Question: at which thickness of a film with (100) faces does the ionisation energy of Sc3InN4 (I4/mmm) reach 4.311 eV, within 0.004 eV? Calculations with HSE03 in VASP answer it. The crystal structures come from an earlier relaxation with r2SCAN. Runs are available only at 4.5, 6.8, 9 and 11.3 Å.

The search starts at 11.3 Å. The result is 4.391 eV.
First run: extreme setting, value too high. Remaining settings lie on one side. Run at 9 Å gives 4.384 eV.
Still short of the target, in the right direction. The next run is at 4.5 Å, giving 4.309 eV.
That is close enough to 4.311 eV. Search done after three runs.